**Which biaxial strain in the (0001) plane gives ZnSnPb2O5 (P3m1) the wanted volume per atom**

rev-vdW-DF2 calculations in VASP are used to find the biaxial strain in the (0001) plane that gives ZnSnPb2O5 (P3m1) a volume per atom of 16.192 Å³. A result within 0.020 Å³ counts as a match. Runs are available only at -1.6, -0.8, 0, +0.8 and +1.6 %.

The first calculation is done at 0 %. It gives 16.001 Å³. A value that is too low calls for a change of setting. It is known that stretching a crystal usually gives it more volume. This points to +1.6 %. With +1.6 %, the value is 16.193 Å³. This is within the tolerance of the target. The search ends. Interpolating between runs gives about +1.592 % for exactly 16.192 Å³.